## Locating a target minimum direct gap for AlGa2N3 (P3m1) by scanning the pressure

The target is a minimum direct gap of 4.14 eV (within 0.02 eV) for AlGa2N3 (P3m1). Calculations with HSE06@PBE in GPAW 26.7.0 locate the required pressure. Crystal structures were relaxed beforehand with PBEsol. Runs are available at 0, 3, 6, 9 and 12 GPa and at no intermediate values.

A first calculation at 0 GPa returns 3.69 eV. An initial calculation at the limit of the range gave a value below the target. Only settings in one direction are therefore left, and 6 GPa follows with 3.92 eV.

The linear estimate from the last two runs is about 11.7 GPa. At 12 GPa, nearest to it, the result is 4.13 eV. This lies within the tolerance of the target, so the search ends after three runs.